In this protocol the share of O replaced by N is varied until the lattice parameter c of Si3SnO8 (C2/m), calculated with PBE in VASP, matches 4.399 Å within 0.001 Å. The setup permits computations at 0, 4.17, 6.25 and 12.5 %, and no further settings are included in the series.

We begin at 12.5 %, where the calculation yields 4.409 Å. With the first run placed at the outermost setting and its result above the target, every remaining candidate lies on one side. The next step is 4.17 %, and it gives 4.403 Å. Moving on in the same direction, as the last step did not go far enough, we calculate at 0 % and obtain 4.399 Å. With this value inside the tolerance, the search is complete after three runs.